Finding a crystal with a set band gap among crystals that contain selenium

Among 13 crystals that contain selenium, one with a band gap of 1.74 eV is sought. The tolerance is 0.09 eV. Calculations use G0W0@r2SCAN in VASP 6.6.1 and cover one candidate per run. The calculations used structures relaxed earlier with r2SCAN.

The candidates and their known mean atomic masses are as follows.

```
candidate            mean atomic mass (u)
CdSe (zinc blende)                     96
BeCu2GeTe3Se (P1)                      84
InCu2BSe4 (I-4)                        71
Mg4Te3Se (Pm-3m)                       70
CuBSe2 (I-42d)                         58
GaCu2BSe4 (I-4)                        65
Cu2HgSiSe2S2 (Fmm2)                    72
TlCu2BSe4 (I-4)                        82
Ga4SiGeSe2 (I-4)                       67
Zn2AlAgSe2S2 (Fmm2)                    61
AlCu2BSe4 (I-4)                        60
ZnHgSe2 (Pmn2_1)                      106
MgSe (P4_2/mnm)                        52
```

Guide for the search: earlier results for crystals that contain selenium. In these, the band gap is mostly smaller where the mean atomic mass is higher.

The first candidate is Cu2HgSiSe2S2. Its band gap comes out as 0.83 eV.

Too low. The next pick is AlCu2BSe4, whose mean atomic mass is lower, at 60 u. It gives 2.29 eV.

By a straight line through the last two points, the target needs a mean atomic mass of about 65 u. Of the remaining crystals, GaCu2BSe4 is closest with 65 u. It yields 1.75 eV.

This is the crystal looked for. The search concludes.